### Among crystals with the Heusler structure, a crystal with the right maximum zone-centre phonon frequency without LO shift

The task is to pick out, among 8 crystals with the Heusler structure, one with a maximum zone-centre phonon frequency without LO shift of 146.4 cm⁻¹, within 5.0 cm⁻¹. Each candidate is calculated in turn with PET-OMAD-S in UPET. Earlier calculations already provide the volume per atom of each candidate, listed in the table below.

```
candidate  volume per atom (Å³)
TiAlCu2                  13.211
HfAlCu2                  14.451
LiCd2Pt                  16.725
TiCu2Pt                  13.193
LiZnPd2                  13.157
LuTlCu2                  17.331
ZrAlCu2                  14.678
Ta2HgMo                  17.389
```

For crystals with the Heusler structure, previous calculations show that those with a larger volume per atom usually have a lower maximum zone-centre phonon frequency without LO shift, and the search makes use of this trend.

The calculation begins with TiCu2Pt and returns 245.5 cm⁻¹.

Since the value is above the target, the search moves to a crystal with a larger volume per atom, namely HfAlCu2 (14.451 Å³), which gives 252.7 cm⁻¹.

With HfAlCu2, the value went the wrong way, which shows that the volume per atom is not the only thing that matters. Even so, the search carries on. Being too high, the result points towards a larger volume per atom, so LuTlCu2 is tried next. Its volume per atom is 17.331 Å³, and it yields 147.5 cm⁻¹.

That falls inside the tolerance, so this is the crystal the search set out to find.